**W3MoSe8 (Imm2) and biaxial strain in the (010) plane: a step-by-step search for a wanted density**

This search asks which biaxial strain in the (010) plane gives W3MoSe8 (Imm2) a density of 8.691 g/cm³, with a tolerance of 0.020 g/cm³. The answer comes from a series of calculations with PBE+D3(BJ) in VASP. Only -1.6, -0.8, 0, +0.8 and +1.6 % are available as settings for the runs, and any answer must be chosen from among them.

A first run at 0 % gives us 8.924 g/cm³. Because the current value is too high, we need to push it the other way. Here a basic physical fact helps: stretching a crystal usually lowers its density. Following it, we choose +0.8 % and obtain 8.810 g/cm³. From a linear estimate based on the latest two runs, the target should be reached at about +1.64 %. We choose +1.6 % as the nearest setting and obtain 8.698 g/cm³. The result lies within the tolerance, which means the search is finished. Reaching 8.691 g/cm³ took three runs.